## Lattice parameter a of MnGa (P4/mmm) as a function of pressure

At which pressure does the lattice parameter a of MnGa (P4/mmm) come to 2.707 Å, within 0.002 Å? Calculations with PBE in Quantum ESPRESSO 7.5 give the answer. Results can be looked up for the settings 0, 3, 6 and 9 GPa, but not for any intermediate setting.

The first run, at 9 GPa, gives 2.662 Å.

Given that the value is too low and that pressure usually shortens the lattice parameters, the appropriate next setting is 6 GPa. It yields 2.676 Å.

The last two runs, joined by a straight line, point to about −0.6 GPa. The nearest available setting is 0 GPa. It gives 2.708 Å.

This meets the target within the tolerance. In total the search took three runs.

All runs mentioned above appear in the table below, listed in the order in which they were made.

| pressure (GPa) | a (Å) |
|---|---|
| 9 | 2.662 |
| 6 | 2.676 |
| 0 | 2.708 |